Finding the thickness of a film with (010) faces that gives TaNbAsP (Imm2) a chosen mean nearest-neighbour distance

Our question: at what thickness of a film with (010) faces does the mean nearest-neighbour distance of TaNbAsP (Imm2) reach 2.512 Å, within 0.001 Å? We answer it with PBEsol calculations in GPAW. Keep in mind that we cannot pick any setting we like. Runs exist for 5.1, 6.8, 8.5 and 10.2 Å and nothing else.

First try: 8.5 Å. This gives 2.510 Å.

Too low. We need a second point to see which way the value moves. At 10.2 Å it is 2.512 Å. That meets the tolerance. No further runs are needed.